This search fixes the strain along [001] under uniaxial stress for which Pt8Si7Ge (Pm) reaches a volume per atom of 14.934 Å³, give or take 0.010 Å³. Calculations: PBEsol, VASP. We can run the calculations only at -3, -2, -1 and 0 %.

We begin with -3 %, which yields 14.903 Å³. The current value is too low. Because stretching a crystal usually gives it more volume, the search continues with -2 % and gets 14.953 Å³. Neither -3 % nor -2 % gives a result within the tolerance of the target value, although 14.934 Å³ lies between them and the two settings are neighbours. -2 % is closer, at 14.953 Å³. Drawing a straight line between the two results, the target falls at about -2.4 %.